Setting the band gap of Ba4NbInO8 (C2/m) through the pressure

The pressure is sought at which the band gap of Ba4NbInO8 (C2/m) reaches 2.797 eV, within 0.010 eV. This is answered by calculations with r2SCAN in VASP. Calculations can be carried out at 0, 3, 6 and 12 GPa, and at no other settings.

The search is started at 0 GPa. The result is 2.865 eV.

Too high a value was returned by the first run. That run had been made at an extreme setting. For this reason the remaining candidates all lie on one side, and 3 GPa is taken next. The result is 2.790 eV. This is within the tolerance, and the search ends.